A band gap of 1.144 eV, within 0.050 eV, is sought among 8 crystals of space group I2_12_12_1 that contain phosphorus, calculating the candidates one by one with LDA in SIESTA 5.4.2. Earlier calculations supply the mean nearest-neighbour distance of the candidates, which the table below collects.

| candidate | mean nearest-neighbour distance (Å) |
|---|---|
| CdSiAsP | 2.35 |
| InAgPBr | 2.51 |
| MgSiAsP | 2.35 |
| ZnPbAsP | 2.44 |
| In4As3P | 2.58 |
| CdSnAsP | 2.55 |
| ZnSnAsP | 2.42 |
| InCuPI | 2.40 |

The choice is guided by earlier results for crystals of space group I2_12_12_1 that contain phosphorus, in which the band gap is mostly smaller where the mean nearest-neighbour distance is larger.

Starting with InAgPBr, the result is 0.445 eV.

The result is too low, which points to a smaller mean nearest-neighbour distance. The next candidate is therefore InCuPI, with a mean nearest-neighbour distance of 2.40 Å, and it gives 0.166 eV.

Contrary to the rule of thumb, InCuPI lies further from the target, which shows that the mean nearest-neighbour distance does not decide alone. The search continues. Since the result is too low, CdSiAsP is taken next, with its smaller mean nearest-neighbour distance of 2.35 Å. It gives 1.182 eV.

This crystal matches the target, and the search ends here.